I ask at which biaxial strain in the (001) plane the in-plane stress of NbWTeS3 (Pm) reaches 2.08 GPa, within 0.20 GPa, and answer this with PBE+D3(BJ) calculations in VASP. Only the settings -1, -0.5, +0.5 and +1 % could be computed, so the answer has to be chosen from among them.

I start at +0.5 % and obtain 1.02 GPa.

At this point my result was too low. It is known that more stretching needs more tensile stress, so the next setting I chose was +1 %, and it yielded 2.05 GPa. I reach the target at +1 % with 2.05 GPa, after two runs in total.